**Tuning the strain normal to the plane of Nb3CoS6 (P6_322) by biaxial strain in the (0001) plane**

The aim was to find the biaxial strain in the (0001) plane at which Nb3CoS6 (P6_322) attained a strain normal to the plane of 1.951 % within 0.200 %. Calculations were performed with PBEsol in VASP. Only the settings -3, -1.5, +1.5 and +3 % were available for the calculations.

We started at +3 % and obtained −1.611 %. It is known that a crystal that is stretched in a plane usually gets thinner across it. As the current value was too low, −1.5 % was tried next and yielded 0.868 %. Drawing a straight line through the last two points gave an estimate of about −3.5 %. The nearest available setting was −3 %, which gave 1.831 %. The result was accordingly accepted as matching the target of 1.951 %, and the search was stopped.

The following table records every run described above, in chronological order.

```
strain (%)  normal strain (%)
3                      −1.611
−1.5                    0.868
−3                      1.831
```